Screening crystals of space group P4/mmm by density

Which of 11 crystals of space group P4/mmm comes to a density of 7.46 g/cm³, give or take 0.30 g/cm³? To find out, PBE calculations in SIESTA are run for one candidate at a time. Already known for all of them, the mean atomic mass is shown in the following table.

<table>
<tr><th>candidate</th><th>mean atomic mass (u)</th></tr>
<tr><td>TaCo2Cu</td><td>90.6</td></tr>
<tr><td>Al3Pt</td><td>69.0</td></tr>
<tr><td>Ti2MnIr</td><td>85.7</td></tr>
<tr><td>NiPdSi4</td><td>46.2</td></tr>
<tr><td>CdPd5As</td><td>102.8</td></tr>
<tr><td>Li6AsP</td><td>18.4</td></tr>
<tr><td>La6ZnAlC2</td><td>95.0</td></tr>
<tr><td>Na2ClF</td><td>25.1</td></tr>
<tr><td>CaW2PbS6</td><td>80.7</td></tr>
<tr><td>TiAl</td><td>37.4</td></tr>
<tr><td>NbRh</td><td>97.9</td></tr>
</table>

For crystals of space group P4/mmm, earlier calculations indicate that where the mean atomic mass is higher, the density is mostly higher as well. This trend steers the search. The calculation for NbRh, the first candidate, yields a density of 10.22 g/cm³. The value is too high, which points to a lower mean atomic mass. The next choice, Al3Pt at 69.0 u, yields 7.29 g/cm³. The result lies within the allowed deviation from the target, and this crystal ends the search.